### Identification of a crystal with a specified in-plane Young's modulus among single layers

Among 8 single layers, a crystal with an in-plane Young's modulus of 35.70 N/m ± 2.00 N/m is sought. Candidates are calculated one after another using UPET at the PET-OMAD-S level.

The table below lists the mean nearest-neighbour distance of the candidates, as determined in earlier calculations.

| candidate | mean nearest-neighbour distance (Å) |
|---|---|
| PbCl2 | 2.90 |
| PbBr2 | 3.03 |
| Ge2BrN | 2.17 |
| Sb | 2.82 |
| ZrHfSnSe6 | 2.67 |
| PbF2 | 2.47 |
| Ge2Sb2S5 | 2.66 |
| GaIn3Te2SeS | 2.58 |

Earlier results for single layers show that those with a larger mean nearest-neighbour distance mostly have a lower in-plane Young's modulus. This is used to guide the choice of candidates.

1. Starting with PbBr2, a value of 12.56 N/m was obtained.
2. To bring the value up, the next pick had a smaller mean nearest-neighbour distance. It was Sb, whose mean nearest-neighbour distance was 2.82 Å, and the result was 35.45 N/m.

The target of 35.70 N/m is thereby met within the tolerance, and this crystal is identified as the one sought.